At which pressure does the mean nearest-neighbour distance of BaCaHf2O6 (P4/mmm) come to 2.2263 Å, within 0.0020 Å? This is determined here with PBE calculations carried out in GPAW 26.7.0. The calculations are possible at the settings 0, 3, 6 and 9 GPa and at no others.

The initial run is made at 0 GPa and gives 2.2535 Å. So far the value is too high. Since pressure usually brings the atoms closer together, the next setting should lie on the side that corrects this, and 3 GPa was chosen. It gave 2.2399 Å. A straight line through the last two results reaches the target at about 6.0 GPa. The nearest available setting is 6 GPa, which gives 2.2274 Å. This is within the tolerance, and the search ends here after three runs.